Finding the strain along [0001] under uniaxial stress that gives SiSn2Pb (R3m) a chosen uniaxial stress

We want the uniaxial stress of SiSn2Pb (R3m) to come to -0.9 GPa, give or take 0.1 GPa, by changing the strain along [0001] under uniaxial stress. Each run is a calculation with MACE-MPA-0 in MACE 0.3.16. Only the following settings are available for runs: -2, -1, +1 and +2 %.

Starting at +2 %, we find 0.9 GPa. At this stage the value is too high. Physics helps with the next step: more stretching needs more tensile stress. We therefore choose -1 %, which gives -0.5 GPa. Drawing a straight line through the last two results, we expect the target near -1.9 %. We run at -2 %, the closest setting available, and obtain -0.9 GPa. This result is close enough to the target of -0.9 GPa, and we stop here after three runs.